Protocol: finding a chosen electron affinity within a set of films that contain copper

This experiment searches 12 films that contain copper for an electron affinity of 4.126 eV, allowing 0.050 eV either way. Each candidate is calculated separately with LDA, using GPAW. The structures used here had been relaxed beforehand with a different method, PBE. The band gap of each candidate is known from earlier calculations and is listed in the table below.

\begin{tabular}{lrrr}
\hline
candidate & crystal structure & film & band gap (eV) \\
\hline
InCuSe2(110) & I-42d & 4.2 Å & 1.2 \\
Cu2HgI4(101) & I-42m & 16.7 Å & 0.8 \\
CuSi2P3(11-20) & P3m1 & 3.8 Å & 0.8 \\
GaCuSe2(110) & I-42d & 4.0 Å & 1.7 \\
AlCuSe2(110) & I-42d & 10.0 Å & 1.2 \\
CuCl(11-20) & wurtzite & 3.8 Å & 1.6 \\
CuAgAs2S2(100) & Pmn2\_1 & 5.8 Å & 1.0 \\
GaCuS2(110) & I-42d & 3.8 Å & 2.1 \\
CuAgBr2(11-20) & P3m1 & 4.2 Å & 1.3 \\
Cu3AgO2(0001) & – & 12 Å, O at the surface & 0.8 \\
Cu6Ag2SeO3(0001) & – & 12 Å, Se at the surface & 0.9 \\
CuInS2(110) & I-42d & 9.9 Å & 0.5 \\
\hline
\end{tabular}

A guide for the search comes from earlier results for films that contain copper. Within this group, a larger band gap mostly goes with a smaller electron affinity.

The first candidate is Cu3AgO2(0001), with an electron affinity of 4.956 eV. Because the last result exceeds the target, GaCuSe2(110) is taken next for its larger band gap of 1.7 eV. Its result is 4.102 eV. That is within the tolerance, so this is the crystal the search was meant to find.